Searching crystals of space group I4_1/amd for a chosen minimum direct gap

We have 9 crystals of space group I4_1/amd. We want one whose minimum direct gap is 1.67 eV, give or take 0.20 eV. Candidates are calculated one by one with PBE+D3(BJ) in VASP 6.6.1. The mean atomic mass is already known for every candidate. It is listed below.

```json
[
  {"candidate": "CuCl", "mean atomic mass (u)": 49},
  {"candidate": "NaBiS2", "mean atomic mass (u)": 74},
  {"candidate": "AuBr", "mean atomic mass (u)": 138},
  {"candidate": "MgZnO2", "mean atomic mass (u)": 30},
  {"candidate": "ZrS2", "mean atomic mass (u)": 52},
  {"candidate": "SiO2", "mean atomic mass (u)": 20},
  {"candidate": "CuBr", "mean atomic mass (u)": 72},
  {"candidate": "CaZnO2", "mean atomic mass (u)": 34},
  {"candidate": "H2O", "mean atomic mass (u)": 6}
]
```

We use a rule from earlier results for crystals of space group I4_1/amd. A higher mean atomic mass usually comes with a smaller minimum direct gap. This guides the choice. The first candidate is H2O. Its minimum direct gap comes out at 5.64 eV. That is too high. So we pick a crystal with a higher mean atomic mass: NaBiS2, whose mean atomic mass is 74 u. It gives 0.95 eV. Drawing a straight line through the last two results suggests a mean atomic mass of about 64 u. Next is CuBr, which comes nearest with 72 u. It returns 1.64 eV. This is the crystal we were looking for.